# Matching a wanted band gap in Al5InP6 (C222) by changing the biaxial strain in the (001) plane

At what biaxial strain in the (001) plane does Al5InP6 (C222) reach a band gap of 1.83 eV, to within 0.01 eV? I run r2SCAN calculations in GPAW to answer that. The available runs cover -2.25, -1.5, -0.75 and 0 %, with nothing in between.

The first result, at 0 %, is 1.95 eV.

The first run was made at an extreme of the available settings, and the value obtained was too high. Only the settings on one side therefore remain, and -1.5 % is taken next. It gives 1.83 eV.

That is within the tolerance, and the search stops here.